The aim is to find, among 11 crystals that contain gallium, one with a band gap of 0.668 eV, within 0.080 eV. We calculate the band gap for one candidate at a time with WC in SIESTA. The volume per atom of every candidate is already known from earlier calculations:

```
candidate	structure	volume per atom (Å³)
Ga3InSb4	R3m	30.6
MgGa2Te2Se2	C2	28.6
GaInSb2	P3m1	32.1
Y3GaN4	R-3m	13.2
Ga2PN	P3m1	15.8
AlGa5N6	P3m1	11.4
GaInHgTe4	I-4	32.8
Ga5InN6	Cm	12.2
Al2Ga2As3P	Pm	22.6
GaAl3N4	Pmm2	10.3
AlGaAg2Te4	I-4	30.1
```

For crystals that contain gallium, earlier results point to a rule: a larger volume per atom usually means a smaller band gap. That guides the choice of candidates.

The first candidate is Ga5InN6, with a band gap of 1.227 eV. Too high. We move to a larger volume per atom and try Ga2PN (15.8 Å³), which gives 0.000 eV. A linear estimate from the last two results points to a volume per atom of about 13.8 Å³. The closest remaining candidate is Y3GaN4, at 13.2 Å³, and it gives 0.605 eV. Y3GaN4 comes out at 0.605 eV, close enough to 0.668 eV. In all, the search needed three runs.